We are looking for a crystal among 12 crystals of space group I-42d whose band gap is 1.56 eV, to within 0.10 eV. Each candidate is calculated with HSE06@PBE in GPAW, one after the other. We did not relax the structures with the same method. They had been relaxed with PBE before these calculations. To guide the choice, the table gives the mean atomic mass of every candidate, which we already have.

\begin{tabular}{lr}
\hline
candidate & mean atomic mass (u) \\
\hline
MgSnAs2 & 73.2 \\
AgBS2 & 45.7 \\
LiInTe2 & 94.2 \\
SnO2 & 50.2 \\
MgSiP2 & 28.6 \\
MgSiAs2 & 50.6 \\
SnS2 & 60.9 \\
SnSe2 & 92.2 \\
ZnBeO2 & 26.6 \\
InAlN2 & 42.5 \\
GaAgTe2 & 108.2 \\
ZnCdSe2 & 83.9 \\
\hline
\end{tabular}

Earlier results for crystals of space group I-42d show that those with a higher mean atomic mass mostly have a smaller band gap. We use this to guide the choice of candidates.

We started with AgBS2, which gives 3.10 eV. Since the value is too high, we picked ZnCdSe2, which has a higher mean atomic mass of 83.9 u. The result is 1.60 eV. That matches the target of 1.56 eV within the tolerance, and the search ends after two runs.